At which biaxial strain in its plane does the film height of AlGaTe2 (single layer) reach 5.01 Å, within 0.01 Å? Calculations with MACE-MPA-0 in MACE can answer this. Runs were possible at a fixed set of settings only. These were -1.6, -0.8, 0, +0.8 and +1.6 %.

The first run is at 0 %. It gives 5.03 Å.

The result is above the target. We need a second point to learn the direction. At -1.6 %, we get 5.10 Å.

A linear estimate puts the target at roughly +0.46 %. We try +0.8 %, the nearest setting, and get 5.00 Å.

The value is within the tolerance. No further runs are needed.

Here are all the runs from this search, in the order they were carried out.

```
strain (%)  height (Å)
0                 5.03
-1.6              5.10
0.8               5.00
```